The aim was to find the biaxial strain in the (001) plane at which the maximum zone-centre phonon frequency without LO shift of Ba2TiSnO6 (Fm-3m) reached 748.2 cm⁻¹ within 3.0 cm⁻¹. This was determined from PET-OMat-S+D3(BJ) calculations in UPET. The grid of settings comprised -2, -1, 0, +1 and +2 % only.

Starting at 0 %, we obtained 732.5 cm⁻¹. A second run was needed to determine the direction, because the value was too low. At +1 % it gave 719.1 cm⁻¹. The straight line through the previous two runs crossed the target at about -1.2 %. At -1 %, the setting nearest to this, the value was 749.8 cm⁻¹. The result met the target of 748.2 cm⁻¹ within the tolerance, so no further runs were made.